Which pressure brings the band gap of Li4BrCl3 (R-3m) to 5.25 eV, within 0.03 eV, was established by successive rev-vdW-DF2 calculations with VASP. All calculations start from geometries that had been relaxed with PBE. Only the settings 0, 2, 4 and 8 GPa can be examined, as the runs are restricted to these values.

The search begins at 0 GPa, where the value is 5.01 eV.

With the first run placed at one end of the range of settings and its result too low, the remaining candidates all lay on one side, and the following run, at 4 GPa, gave 5.43 eV.

From the last two runs, a linear estimate puts the target at roughly 2.3 GPa. The closest setting that can be used is 2 GPa, where the value is 5.25 eV.

This is close enough to the target of 5.25 eV, and the search ended after three runs.

The following table gathers all of the runs described above, arranged in the order in which they were made.

```
pressure (GPa),band gap (eV)
0,5.01
4,5.43
2,5.25
```